### Finding a crystal with a target minimum direct gap among crystals of space group P6_3mc

The task is to pick out, from 10 crystals of space group P6_3mc, one that has a minimum direct gap of 2.1 eV within 0.1 eV. We calculate the minimum direct gap for a single candidate at a time with HSE06, run in VASP.

For each candidate we also know the volume per atom from previous calculations. These values are collected in the following table.

| candidate | volume per atom (Å³) |
|---|---|
| SiC | 10.26 |
| CaInAsO | 21.42 |
| CuCSN | 17.91 |
| SiGe | 21.30 |
| SiSn | 27.01 |
| CdS | 25.54 |
| ZnS | 19.94 |
| CaGaAsO | 19.05 |
| CaAlAsO | 18.67 |
| MgS | 22.62 |

We can let earlier results guide the search. Among crystals of space group P6_3mc, those with a larger volume per atom have mostly shown a smaller minimum direct gap.

1. To get started, we calculate SiC and obtain 4.4 eV.
2. The result is too high. Following our rule, we turn to CaAlAsO, which has a larger volume per atom of 18.67 Å³, and obtain 3.2 eV.
3. A linear estimate from the last two results gives a volume per atom of about 26.38 Å³. The closest remaining candidate is SiSn, at 27.01 Å³. The result is 1.0 eV.
4. Estimate by straight line: volume per atom ≈ 22.84 Å³. Next MgS (22.62 Å³): 4.5 eV.
5. From a linear estimate based on the last two results, the target lies at a volume per atom of about 25.63 Å³. Among those left, CdS is nearest (25.54 Å³) and gives 2.1 eV.

With this result we have found the crystal we were after, and no further calculations are needed. In total, the search for 2.1 eV took five runs.